The share of Na replaced by Li at which NaI (rock salt) reaches a target density

Runs with PBE in Quantum ESPRESSO are used to find the share of Na replaced by Li at which NaI (rock salt) has a density of 3.654 g/cm³, to within 0.030 g/cm³. Calculations are available only at the following settings: 0, 25, 75 and 100 %.

A first calculation at 75 % gives 3.889 g/cm³. This is too high, and one run does not show which way to move, so a second run is made at 100 %. It gives 4.077 g/cm³. The last two runs, joined by a straight line, point to about 44 %. The nearest setting that can be used is 25 %, giving 3.651 g/cm³. As this falls within the tolerance, the search is complete.